### Search over share of Bi replaced by In for a chosen lattice parameter a of AuBi (NiAs type)

The question was at which share of Bi replaced by In the lattice parameter a of AuBi (NiAs type) would be 4.424 Å, with a tolerance of 0.020 Å. It was answered by runs with PBEsol in the unnamed code. Calculations could be carried out only at 0, 16.7, 50, 83.3 and 100 %.

The search began at 16.7 %, where the calculation gave 4.531 Å. Because the value was too high and the direction of change was not yet known, 0 % was tried next, with a result of 4.567 Å. Since the value had moved away from the target, 50 %, on the other side, was tried next and gave 4.426 Å. With this value inside the tolerance, the search was complete after three runs.